Out of 9 crystals that contain ruthenium, the search looks for one with a formation energy of -0.4332 eV/atom ± 0.0500 eV/atom. Each candidate is calculated in turn with PBE in VASP 6.6.1. The mean atomic mass, known for all candidates, is given in the table below.

| candidate | structure | mean atomic mass (u) |
|---|---|---|
| Zr3RuW2Si3 | Amm2 | 91.85 |
| MgRuO3 | R3c | 34.67 |
| SrRuNO2 | P4/mmm | 46.94 |
| Ti2TaRu3 | P4/mmm | 96.65 |
| Mn2Ru3Si3 | Pbam | 62.17 |
| Al3Ru4Ge | Im-3m | 69.73 |
| TiRu6Si3Ge3 | P3m1 | 73.57 |
| AgPtRu3 | R3m | 121.23 |
| Fe5Pt2Ru | Cmmm | 96.31 |

Among crystals that contain ruthenium, a higher mean atomic mass has mostly gone with a higher formation energy in earlier results, and the search uses this as a guide.

1. Calculated first, Fe5Pt2Ru has a formation energy of -0.0199 eV/atom.
2. To bring the result down, a crystal with a lower mean atomic mass is chosen, namely TiRu6Si3Ge3 at 73.57 u, and it yields -0.2364 eV/atom.
3. On a straight line through the last two points, the target corresponds to a mean atomic mass of approximately 52.90 u. The nearest remaining crystal, SrRuNO2 (46.94 u), gives -1.1963 eV/atom.
4. A straight line through the last two results puts the target at a mean atomic mass of about 68.11 u. Of the remaining candidates, Al3Ru4Ge comes nearest (69.73 u) and gives -0.5727 eV/atom.

After four runs, the search is complete and has not found the wanted crystal. The interval from 69.73 u to 73.57 u is where its mean atomic mass is expected to lie, judging by the results so far and the search rule, yet no remaining candidate falls inside it. The value closest to the aim of -0.4332 eV/atom was -0.5727 eV/atom, obtained for Al3Ru4Ge.